Here we search 11 crystals that contain nitrogen for a longitudinal speed of sound of 3.950 km/s, to within 0.200 km/s. Each candidate is calculated in turn with PBEsol, using the unnamed code. Here is the volume per atom for each candidate, taken from earlier calculations.

\begin{tabular}{lrr}
\hline
candidate & structure & volume per atom (Å³) \\
\hline
YTaN2 & P6\_3/mmc & 11.824 \\
Ta2NbN3 & P-6m2 & 10.640 \\
Sc3InN4 & Pmmm & 11.511 \\
ZrCrN2 & P4/mmm & 10.529 \\
InCd2N & R-3m & 18.244 \\
YAlN2 & C2/m & 12.100 \\
HfNbCN & I4\_1md & 11.294 \\
B3P2N & Cmc2\_1 & 9.437 \\
AlGaInN3 & Cm & 12.259 \\
Ti3NbN4 & Cmmm & 9.613 \\
TaNbN2 & Pmma & 10.435 \\
\hline
\end{tabular}

Earlier results for crystals that contain nitrogen show that those with a larger volume per atom mostly have a lower longitudinal speed of sound, which helps guide the choice.

The search opens with ZrCrN2, and the result is 8.186 km/s.

That is too high, so a crystal with a larger volume per atom is next: InCd2N, whose volume per atom is 18.244 Å³. It gives 3.545 km/s.

Below target. Next is YAlN2, chosen for its smaller volume per atom (12.100 Å³), and it gives 7.378 km/s.

Too high, so the next pick has a larger volume per atom. That is AlGaInN3, at 12.259 Å³, and it comes out at 7.116 km/s.

The results so far, together with the search rule, narrow the wanted volume per atom to between 12.259 Å³ and 18.244 Å³. Unfortunately, no candidate left to try falls there, so the search ends here. The closest value we saw was 3.545 km/s, for InCd2N.